Which of 12 cadmium-doped crystals has a substitution energy of 6.3 eV, within 0.3 eV? Candidates are run in turn with r2SCAN in the unnamed plane-wave code.

Table of distances to the site's neighbours for all candidates, taken from earlier calculations:

```
candidate      crystal structure                                                                defect  mean distance to neighbours (Å)
ScSbO4                       I-4                                            Cd-doped, cell of 48 atoms                            2.123
Ti2Al2NiCu2Ir              P-4m2                                            Cd-doped, cell of 32 atoms                            2.672
TiAg                      P4/nmm                                            Cd-doped, cell of 32 atoms                            2.940
MgInAg2F7                   Imma                                            Cd-doped, cell of 44 atoms                            2.236
Sc2GaInO6                     R3                                            Cd-doped, cell of 40 atoms                            2.228
LiMg7                      P-6m2  Cd-doped, +0.5% biaxial strain in the (0001) plane, cell of 24 atoms                            3.143
ZnCN2                      I-42d                                            Cd-doped, cell of 48 atoms                            2.211
La2Zn2SbAsO2                P4mm                                            Cd-doped, cell of 32 atoms                            2.863
Sc3GaO6                      R-3                                            Cd-doped, cell of 40 atoms                            2.219
Sc4In3N7                    C2/m                                            Cd-doped, cell of 28 atoms                            2.385
Al2GaN3                     P3m1                                            Cd-doped, cell of 48 atoms                            2.153
YCuO2                       R-3m                                            Cd-doped, cell of 28 atoms                            2.196
```

Guiding rule, from earlier results for cadmium-doped crystals: the distance to the site's neighbours and the substitution energy mostly move in opposite directions, so a larger distance to the site's neighbours points to a lower substitution energy. The search begins with Cd-doped Ti2Al2NiCu2Ir, for which the result is 1.4 eV. Too low. Moving to a smaller distance to the site's neighbours, Cd-doped Al2GaN3 (2.153 Å) is calculated and yields 6.2 eV. The value agrees with 6.3 eV within tolerance, which identifies this crystal as the one being searched for.